At which pressure does the lattice parameter a of GaBPN (P3m1) come to 2.5612 Å, within 0.0004 Å? We run LDA calculations in CP2K 2026.2 to find out. At present the workflow accepts just the settings 0, 0.5, 1, 1.5 and 2 GPa.

We start at 0 GPa and get 2.5636 Å.

The current value is too high, and pressure usually shortens the lattice parameters. The next run therefore uses 1 GPa and returns 2.5592 Å.

The last two runs define a straight line that meets the target at roughly 0.55 GPa. We take 0.5 GPa, the nearest available setting, and obtain 2.5614 Å.

This is within the tolerance, so the search ends.